The search covers 12 crystals of three elements, with a target formation energy of −1.4468 eV/atom and a tolerance of 0.0800 eV/atom. The formation energy of one candidate at a time is calculated with SevenNet-0+D3(BJ) in SevenNet 0.13.0.

Values of mean nearest-neighbour distance for all candidates are available from previous calculations:

| candidate | mean nearest-neighbour distance (Å) |
|---|---|
| Bi3As5O12 (P1) | 1.853 |
| Sn2SeS3 (P2_1/m) | 2.597 |
| BaSeS (Cc) | 2.596 |
| Si3GeO8 (P321) | 1.629 |
| MgIn2O4 (spinel) | 2.081 |
| SbSeI (Pnma) | 2.818 |
| In2SbAs (Pmm2) | 2.717 |
| NbBiO4 (P2/c) | 2.006 |
| Sc2InN3 (Immm) | 2.244 |
| KBrO3 (R3m) | 1.927 |
| SrTiO3 (Amm2) | 2.094 |
| Zr2N2O (I4/mmm) | 2.054 |

In earlier results for crystals of three elements, the formation energy is mostly higher when the mean nearest-neighbour distance is larger. This relation is used to select the next candidate. The calculation for Sn2SeS3, chosen first, gives a formation energy of −0.5045 eV/atom. This is above the target, so the next candidate has a smaller mean nearest-neighbour distance: SrTiO3, with a mean nearest-neighbour distance of 2.094 Å. It gives −3.2777 eV/atom. Too low. Moving to a larger mean nearest-neighbour distance, the next candidate is BaSeS (2.596 Å), with a result of −1.5144 eV/atom. This matches the target within the tolerance, so this crystal is the one sought.